Among 9 crystals of space group I-42m, a crystal with a volume per atom of 20.651 Å³, within 0.600 Å³, is sought. Candidates are calculated one after another with LDA, using CP2K. The table below gives the known mean atomic mass of every candidate.

\begin{tabular}{lr}
\hline
candidate & mean atomic mass (u) \\
\hline
Al4AsP3 & 34.5 \\
Ga4AsP3 & 55.8 \\
In4AsP3 & 78.4 \\
LaYSc2O6 & 41.4 \\
GaIn3Te4 & 115.6 \\
ZnCu2GeTe4 & 96.9 \\
Zr3GeO8 & 39.5 \\
YAlIn2N4 & 50.2 \\
GaInCu2Se4 & 78.4 \\
\hline
\end{tabular}

Earlier results show a trend for crystals of space group I-42m: those with a higher mean atomic mass mostly have a larger volume per atom. Candidates are chosen with this in mind.

1. The first candidate is In4AsP3, with a calculated volume per atom of 25.548 Å³.
2. Because the result lies above the target, the choice falls on a crystal with a lower mean atomic mass, namely Ga4AsP3 (55.8 u). The calculated value is 20.299 Å³.

The result matches the target of 20.651 Å³ within the tolerance, so this crystal is the one sought, found after two runs.